The aim is to find, among 12 crystals that contain hafnium, a crystal with a volume per atom of 15.27 Å³, to within 0.50 Å³. Each candidate is calculated in turn with PBEsol in GPAW 26.7.0.

Below, I list the known mean atomic mass of every candidate.

```
candidate           mean atomic mass (u)
MgZrHf2 (Pmm2)                       118
Hf3Ru3As2P (P-6)                     113
Hf4CdPt (C2/m)                       170
BaLu2Hf (P-6m2)                      166
NaLaHf2O6 (P4/mmm)                    61
Y4HfSi3O14 (R-3m)                     38
HfTiMo2Si4 (Pmm2)                     66
HfRe2 (P6_3/mmc)                     184
HfV2N3 (P-3m1)                        54
Hf2Ga (I4/mcm)                       142
HfPb (CsCl type)                     193
HfTiCu3 (P2_1/m)                      83
```

Guide for the choice: in earlier results for crystals that contain hafnium, crystals with a higher mean atomic mass have mostly had a larger volume per atom. Starting with NaLaHf2O6, I obtain 13.61 Å³. That is too low, so I turn to a crystal with a higher mean atomic mass: HfTiCu3, at 83 u. It gives 14.43 Å³. A straight line through the last two results puts the target at a mean atomic mass of about 106 u. Of those left, Hf3Ru3As2P comes nearest (113 u), and it gives 15.49 Å³. This crystal fits the requirement. Search complete.